For MgH2 (rutile), the pressure is varied until the lattice parameter a is within 0.02 Å of 4.42 Å. All runs use CHGNet 0.3.0 in the chgnet package. Runs exist for 0, 4, 8 and 16 GPa only. Other settings are not covered.

The search starts at 0 GPa, which gives 4.53 Å.

8 GPa is chosen next. The value so far is too high, and pressure usually shortens the lattice parameters. The run with 8 GPa gives 4.32 Å.

The last two runs, joined by a straight line, give an estimate of 4.2 GPa. At 4 GPa, the nearest setting available, the result is 4.43 Å.

The result matches 4.42 Å within the tolerance. The search ends after three runs.